Among 11 crystals that contain tantalum, one with a formation energy of -0.799 eV/atom is sought. The tolerance is 0.030 eV/atom. Candidates are calculated one after another with r2SCAN-L in VASP.

The volume per atom of each candidate is known from earlier calculations. The table lists these values.

```
candidate,structure,volume per atom (Å³)
TaAl5,R32,15.826
Ta2VMo3,P4/mmm,16.070
Zr3TaC4,Pm-3m,12.508
HfTaGe,I4/mmm,18.302
TaNbN,P4/nmm,13.203
Ti3TaC4,Pm-3m,10.450
TaGe,rock salt,18.068
TaVGe,I4/mmm,16.347
Ta3Pd,Pm-3n,17.427
Ta2WMo3,P4/mmm,16.544
TiTa2Mo3,P4/mmm,16.533
```

For crystals that contain tantalum, earlier results link volume per atom and formation energy. A higher value of one mostly comes with a higher value of the other. The choice of candidates follows this.

TaAl5 is calculated first. It gives -0.200 eV/atom. The target is lower than this. A smaller volume per atom is needed. Zr3TaC4, with 12.508 Å³, yields -0.950 eV/atom. By a straight line through the last two points, the target lies near a volume per atom of 13.176 Å³. Of the candidates left, TaNbN is closest, with 13.203 Å³. It yields -0.783 eV/atom. This is within the tolerance. This crystal is the one sought.